Adjustment of the band gap of SrMgF4 (Cmc2_1) by biaxial strain in the (001) plane

The question addressed here is what biaxial strain in the (001) plane gives SrMgF4 (Cmc2_1) a band gap of 6.70 eV, within 0.01 eV. It is answered by a sequence of PBE calculations in VASP 6.6.1. Calculations are available only at the following settings: -2, -1, 0, +1 and +2 %.

The initial setting is +1 %, and the corresponding result is 6.63 eV. The result lies below the target. To establish the direction of the trend, a second run is performed at -1 %, with the result 6.76 eV. The straight line defined by the last two runs meets the target at approximately -0.1 %. The next run is therefore made at 0 %, the nearest available setting, giving 6.70 eV. With this result inside the tolerance, the search is complete after three runs.